The target is a minimum direct gap of 4.396 eV with a tolerance of 0.200 eV, among 13 crystals of three elements. Calculations use CAM-B3LYP in VASP 6.6.1, one candidate at a time. Before these calculations, the structures were relaxed with HSE06. The candidates and their known mean atomic masses:

| candidate | structure | mean atomic mass (u) |
|---|---|---|
| LiScO2 | R-3m | 20.97 |
| GaAgTe2 | I-42d | 108.20 |
| LaAlO3 | R-3c | 42.78 |
| SiGeO4 | I-4 | 27.45 |
| MgSiAs2 | I-42d | 50.56 |
| GeCO4 | I-4 | 24.77 |
| TiGeO4 | I-4 | 30.75 |
| CuScO2 | R-3m | 35.12 |
| GeSnO4 | I-4 | 42.56 |
| ZnSiO3 | Amm2 | 28.29 |
| ScAgO2 | R-3m | 46.21 |
| CaTiO3 | I4/mcm | 27.19 |
| ZnGeO3 | Amm2 | 37.20 |

In earlier results on crystals of three elements, the minimum direct gap was mostly smaller for those with a higher mean atomic mass. This trend guides the choice.

GeCO4 is calculated first and gives 10.691 eV.

This is too high, so the next candidate has a higher mean atomic mass: GaAgTe2, at 108.20 u. It gives 3.448 eV.

The last result is below the target, so MgSiAs2 follows, whose mean atomic mass of 50.56 u is lower. It yields 4.470 eV.

This crystal is the one that was looked for, so the search ends after three runs.